To find a crystal with a maximum zone-centre phonon frequency without LO shift of 540.8 cm⁻¹, within 10.0 cm⁻¹, candidates from a set of 11 crystals of space group P4mm that contain oxygen are calculated one by one. The calculations use PBE in Quantum ESPRESSO 7.5. Previous calculations provide the mean nearest-neighbour distance of each candidate. They are summarised in the table below.

\begin{tabular}{lr}
\hline
candidate & mean nearest-neighbour distance (Å) \\
\hline
SrTi2PbO6 & 2.02 \\
TiGeO3 & 1.92 \\
PbZrO3 & 2.15 \\
CaTiO3 & 1.96 \\
MgTiO3 & 1.88 \\
CsNbO3 & 2.13 \\
TiPbSO2 & 2.16 \\
BaSrTi2O6 & 2.08 \\
BaTiO3 & 2.09 \\
CaTi2PbO6 & 1.97 \\
Ti2SnPbO6 & 1.97 \\
\hline
\end{tabular}

Among crystals of space group P4mm that contain oxygen, earlier results suggest that the maximum zone-centre phonon frequency without LO shift mostly falls as the mean nearest-neighbour distance rises. The search uses this to choose the next candidate.

For the first candidate, Ti2SnPbO6, the calculation gives 774.8 cm⁻¹.

The last result is too high, so a crystal with a larger mean nearest-neighbour distance is next: PbZrO3, whose mean nearest-neighbour distance is 2.15 Å. It gives 535.5 cm⁻¹.

This is the crystal that was looked for, found after two runs.